At which biaxial strain in the (10-10) plane does the in-plane stress of ScInN2 (R-3m) reach −5.60 GPa, within 0.80 GPa? This is answered here by calculations with MACE-MPA-0 in MACE. For reference, the available settings are -2, -1, +1 and +2 %, and no others.

Starting at −2 %, the calculation gives −7.13 GPa.

The current value is too low. From physics, more stretching needs more tensile stress, so the search steps to −1 %. This gives −3.33 GPa. Neither −2 % nor −1 % gives a result within the tolerance, although the target of −5.60 GPa lies between them and they are neighbours. The closer of the two is −2 %, at −7.13 GPa. Linear interpolation puts the target at about −1.6 %.